We searched 16 crystals that contain zinc for a maximum zone-centre phonon frequency without LO shift of 1240.6 cm⁻¹ within 20.0 cm⁻¹, calculating one candidate at a time with PET-OMAD-S in UPET.

The mean atomic mass is already known for all candidates:

| candidate | mean atomic mass (u) |
|---|---|
| ZnPbSe2 (I4/mcm) | 108 |
| ZnBeCd4Te4Se2 (P3m1) | 99 |
| Ta2ZnMo (Heusler) | 131 |
| ZnCdPt2 (P4/mmm) | 142 |
| ScTaZnAs (Pmmn) | 92 |
| Ti2ZnCuSi4 (P-4m2) | 42 |
| NaScZn4N4 (P2/m) | 39 |
| Zn3In2 (R-3m) | 85 |
| ZnAl2Se4 (I-4) | 62 |
| ZrZnH6 (R-3m) | 20 |
| CaZn2Pb2 (P4/nmm) | 117 |
| MgZnO2 (P4/mmm) | 30 |
| ScZn2 (I4/mmm) | 59 |
| ZnPtTeSe (P4/mmm) | 117 |
| Ca2ZnP2 (I4/mmm) | 41 |
| K4ZnAsP (R3m) | 47 |

Following earlier results for crystals that contain zinc, in which a higher mean atomic mass mostly came with a lower maximum zone-centre phonon frequency without LO shift, the choice is made accordingly.

1. The first candidate is ScZn2, with a maximum zone-centre phonon frequency without LO shift of 206.0 cm⁻¹.
2. Too low. Next is ZrZnH6, with the lower mean atomic mass of 20 u, giving 1238.1 cm⁻¹.

The target, 1240.6 cm⁻¹, is met within tolerance, so the search ends with this crystal after two runs.